The question is which of 13 crystals that contain silicon has a density of 5.95 g/cm³, within 0.30 g/cm³. The density is calculated with AM05 in VASP, one candidate at a time. The mean atomic mass of every candidate is already known and is listed below.

| candidate | mean atomic mass (u) |
|---|---|
| PdPtSi2 (Pmc2_1) | 89.4 |
| Zn2Si (antifluorite) | 52.9 |
| ZrNiSi2 (Pmn2_1) | 51.5 |
| SiO2 (P6_222) | 20.0 |
| SiGe2 (P-6m2) | 57.8 |
| NiPtSi2 (Pmn2_1) | 77.5 |
| SiGe (Pmma) | 50.4 |
| SiGe3 (P3m1) | 61.5 |
| CoPt2Si6 (I4/mmm) | 68.6 |
| SiGeO4 (P2_1) | 27.5 |
| ZrSiO4 (I4_1/amd) | 30.6 |
| Be2SiSnN4 (Ama2) | 27.6 |
| CoPd3Si8 (Pm-3m) | 50.2 |

Within crystals that contain silicon, previous results suggest that a higher mean atomic mass usually comes with a higher density, so the mean atomic mass serves as a guide.

1. Starting with NiPtSi2, the calculation gives 9.65 g/cm³.
2. To bring the result down, a crystal with a lower mean atomic mass is needed, and CoPd3Si8, with a mean atomic mass of 50.2 u, gives 5.66 g/cm³.

This meets the target of 5.95 g/cm³ within the tolerance, so this crystal is the match, after two runs.